## Looking through crystals of four elements for a set value of volume per atom

The question is which of 13 crystals of four elements has a volume per atom of 28.003 Å³, to within 0.700 Å³. The volume per atom is calculated for one candidate at a time with PET-OMat-S in UPET 0.3.1.

Known values of mean atomic mass for all candidates:

```
candidate   structure  mean atomic mass (u)
ScTaPb2O6       Fm-3m                    74
ZrTi2MnO6          R3                    34
Zn3BeSeS3        P3m1                    48
TiTaNb2Ru4       Amm2                   102
MgPb2Te2Se      P-3m1                   129
SnPbSeS          Amm2                   109
SrTiIn2O6         R32                    46
CoNiPdPt         P4mm                   105
ZnSiAsP            Cc                    50
AlInCdO4          R3m                    45
MnWSeS           P3m1                    87
ZrTi2Mo2N5       C2/m                    45
Ta3Nb2VN6         P-6                    72
```

Earlier results for crystals of four elements show that those with a higher mean atomic mass mostly have a larger volume per atom, which guides the choice here.

We begin with MgPb2Te2Se. Its volume per atom is calculated as 30.628 Å³. As the result is above the target, the next candidate should have a lower mean atomic mass. SnPbSeS, at 109 u, comes out at 27.836 Å³. That matches the target of 28.003 Å³. Search closed after two runs.